Mg2ScSe3F (P-6m2): the density as a function of the biaxial strain in the (0001) plane

For Mg2ScSe3F (P-6m2), the density is to be brought to 4.34 g/cm³, within 0.02 g/cm³, by varying the biaxial strain in the (0001) plane. Calculations with WC in SIESTA supply the values. Runs can be performed at -3, -1.5, 0, +1.5 and +3 % and at no other settings.

At -1.5 %, the starting point, the result is 4.61 g/cm³. The value so far is too high. Since stretching a crystal usually lowers its density, the next setting is 0 %. It gives 4.52 g/cm³. A linear estimate from the last two results puts the target near +3.0 %. The closest setting available, +3 %, gives 4.34 g/cm³. This is within the tolerance, and the search ends.

Below, the same runs appear in tabular form, earliest first.

```
strain (%)  density (g/cm³)
-1.5                   4.61
0                      4.52
3                      4.34
```